**Setting the mean nearest-neighbour distance of HfPtGe2 (Pmn2_1) by biaxial strain in the (001) plane**

We want the biaxial strain in the (001) plane at which HfPtGe2 (Pmn2_1) has a mean nearest-neighbour distance of 2.6490 Å, give or take 0.0006 Å. I used PBE in VASP to find it. I can only run it at -2, -1, 0, +1 and +2 %.

Starting at +1 %, I got 2.6477 Å. Right now the value is too low. Since stretching a crystal usually moves its atoms apart, I moved to +2 %. The value there is 2.6507 Å. I ran out of settings to try. The target of 2.6490 Å is bracketed by +1 % and +2 %, which sit next to each other. Neither result is close enough. The best available is +1 %, at 2.6477 Å. Drawing a straight line between the two results, the target would fall at about +1.4 %.